Among 13 films that contain lead, one with a band gap within 0.050 eV of 1.016 eV is sought. Calculations with WC in SIESTA are run for one candidate at a time. For each candidate, the mean nearest-neighbour distance is already known from earlier calculations:

```
candidate       crystal structure                     film  mean nearest-neighbour distance (Å)
Cd4PbS5(010)                 C2/m                    7.8 Å                               2.5644
MgInPb2(100)                    –  11 Å, In at the surface                               3.1771
PbSe(001)                       –   9 Å, Pb at the surface                               2.9896
SnPbTeS(11-20)                R3m                    8.6 Å                               2.7843
LiMgPb2(100)                    –  11 Å, Li at the surface                               3.0938
MgPb(100)                       –  11 Å, Mg at the surface                               3.1580
Mg6CdPb(0001)                   –  10 Å, Pb at the surface                               3.0880
SnPbSeS(11-20)                R3m                    8.4 Å                               2.7315
PbS(001)                rock salt                   18.0 Å                               2.8316
MgZnPb2(100)                    –  11 Å, Zn at the surface                               3.0592
Sr2PbSe3(001)                   –   9 Å, Sr at the surface                               3.0433
BaPbTe2(110)                    –  10 Å, Pb at the surface                               3.2161
PbCO3(010)                   Pnma                    7.7 Å                               1.5343
```

The choice of candidates follows a pattern seen in earlier results for films that contain lead: a larger mean nearest-neighbour distance mostly comes with a smaller band gap.

The search begins with MgZnPb2(100), which gives 0.000 eV. That is too low, so a crystal with a smaller mean nearest-neighbour distance comes next: SnPbSeS(11-20), with 2.7315 Å. It gives 0.988 eV. That makes it the crystal sought, and the search stops after two runs.